The task is to find, among 12 crystals that contain nitrogen, one whose longitudinal speed of sound is 5.568 km/s, within 0.100 km/s. I calculate candidates one by one with SevenNet-l3i5 in SevenNet.

Here is the volume per atom for each candidate, as known from earlier calculations.

| candidate | structure | volume per atom (Å³) |
|---|---|---|
| HfNbN2 | P-6m2 | 11.4 |
| Sc2Al2InN5 | C2/m | 10.7 |
| TiSiN2O | P2_1 | 14.4 |
| Al3NiN | Pm-3m | 11.9 |
| Hf2GeN4 | P2_1/m | 14.9 |
| Sc2InN3 | I4/mmm | 12.0 |
| GaIn5N6 | R3 | 15.3 |
| ZnSiN2 | P3m1 | 10.8 |
| ZrHf2TaN4 | I-4m2 | 11.6 |
| Hf2TiNbN4 | I-4m2 | 11.1 |
| Na3Sc3Ga2N6 | P-6 | 13.8 |
| VMnN2 | R-3m | 8.8 |

Earlier results for crystals that contain nitrogen show that those with a larger volume per atom mostly have a lower longitudinal speed of sound, and I use that to guide the choice.

1. Sc2InN3 goes first, at 7.622 km/s.
2. Since the result lies above the target, I pick GaIn5N6, whose volume per atom is larger at 15.3 Å³. It gives 5.593 km/s.

This meets the target 5.568 km/s within the tolerance, and the search ends with this crystal.